The question is which of 14 crystals that contain hafnium has a maximum zone-centre phonon frequency without LO shift of 1038.89 cm⁻¹, within 30.00 cm⁻¹. The maximum zone-centre phonon frequency without LO shift is calculated for one candidate at a time, with PET-MAD-S 1.6+D3(BJ) in UPET 0.3.1. The mean nearest-neighbour distance of every candidate is known from earlier calculations. It is shown below.

```
candidate   structure  mean nearest-neighbour distance (Å)
Ba2HfPbO6      P4/mmm                                 2.26
ZrHf2Se3S3       P3m1                                 2.60
ZrHf2Se4S2         Cm                                 2.60
ZrHfTiS6           R3                                 2.47
HfPtSe4          C2/m                                 2.57
Hf3Si3N8           C2                                 1.79
HfSi4GeN8       F-43m                                 1.88
ZrHf2TiO8        C222                                 2.01
Hf3TiS8          P2/m                                 2.48
HfPdSi           Pnma                                 2.55
HfPtSe2S2          Cm                                 2.47
HfTiS4          P-3m1                                 2.48
Hf3Se2S4         P3m1                                 2.57
Zr2Hf3S10        C2/m                                 2.55
```

For crystals that contain hafnium, earlier results link mean nearest-neighbour distance and maximum zone-centre phonon frequency without LO shift. When the mean nearest-neighbour distance is larger, the maximum zone-centre phonon frequency without LO shift is mostly lower. This guides the search.

We start with ZrHf2Se4S2. The calculation gives 297.42 cm⁻¹.

This is below the target. A smaller mean nearest-neighbour distance should help. HfSi4GeN8 has a mean nearest-neighbour distance of 1.88 Å, and its result is 1059.46 cm⁻¹.

HfSi4GeN8 meets the target. Its value is 1059.46 cm⁻¹.